# Search over biaxial strain in the (001) plane for a chosen volume per atom of CsPbF3 (cubic perovskite)

For CsPbF3 (cubic perovskite), the biaxial strain in the (001) plane is varied until the volume per atom reaches 21.881 Å³ within 0.050 Å³. All runs use PBEsol in GPAW. Runs are available only at the following settings: -1.5, -0.75, 0, +0.75 and +1.5 %.

The initial run is made at 0 % and gives 22.169 Å³. The current value is too high. Since stretching a crystal usually gives it more volume, the next run uses -1.5 %, which gives 21.657 Å³. A straight line through the last two runs reaches the target at about -0.84 %. The nearest available setting is -0.75 %, which gives 21.911 Å³. The result matches the target 21.881 Å³ within the tolerance, so no further runs are needed.